TaVC2 (P-6): elastic constant C44 against share of Ta replaced by Nb

Aim: find the share of Ta replaced by Nb at which TaVC2 (P-6) has an elastic constant C44 of 108 GPa, within 1 GPa. Method: PET-OMAD-S, run in UPET 0.3.1. No setting other than 0, 33.3, 66.7 and 100 % can be run.

The search begins at 0 %, which gives 114 GPa. The first run used the setting at one end of the range, and its value was too high. Only settings on one side remain, so 33.3 % is next. It gives 108 GPa. That meets the target of 108 GPa within the tolerance, so no further runs are needed.